# Setting the maximum zone-centre vibration frequency of MnIr (P4/mmm) by adjusting the shear strain between [110] and [001]

At which shear strain between [110] and [001] does MnIr (P4/mmm) attain a maximum zone-centre vibration frequency of 260 cm⁻¹ within 1 cm⁻¹? I address this question with r2SCAN in the unnamed code. The settings available to me were 0, +1.8, +3.6 and +5.4 %, and I have no results in between.

I begin at 0 %, where I find 247 cm⁻¹.

I began at an extreme of the setting range and obtained a value below the target. That left settings on one side only, and I continued with +1.8 %, which yielded 253 cm⁻¹.

A linear estimate from the last two points gives about +3.9 %. I therefore run at +3.6 %, the nearest available setting, and get 260 cm⁻¹.

This is close enough to 260 cm⁻¹ to meet the tolerance, and I stopped there.